## Finding the biaxial strain in the (0001) plane that gives W4Se5S3 (P3m1) a chosen mean nearest-neighbour distance

The task: find the biaxial strain in the (0001) plane at which W4Se5S3 (P3m1) has a mean nearest-neighbour distance of 2.481 Å, to within 0.001 Å. We compute with rev-vdW-DF2 in VASP. Runs are possible at -2, -1, 0, +1 and +2 %, and at no other setting.

The search begins at 0 %, which gives 2.493 Å.

The current result is too high. We use the fact that stretching a crystal usually moves its atoms apart and choose -1 % as the next setting. This run gives 2.487 Å.

Through the last two results, a straight line hits the target near -2.0 %. At -2 %, the nearest setting we can use, we get 2.481 Å.

We accept this result, since it falls within the tolerance around the target 2.481 Å. The search ends after three runs.